The aim was a lattice parameter a of 3.621 Å for Hf2TaVSi4 (Pmmm), to within 0.004 Å, by adjusting the pressure. The calculations used PBEsol in VASP. Please keep in mind that only 0, 3, 6 and 12 GPa can be computed. Intermediate settings are not accessible.

At 0 GPa, the calculation gives 3.639 Å. At this point the result is too high. It is known that pressure usually shortens the lattice parameters, so the search moves to 6 GPa. This gives 3.601 Å. Drawing a straight line through the two most recent points puts the target near 2.8 GPa, so the next run is at 3 GPa, the closest setting available, and it yields 3.620 Å. That is close enough to the target of 3.621 Å, and the search concludes after three runs.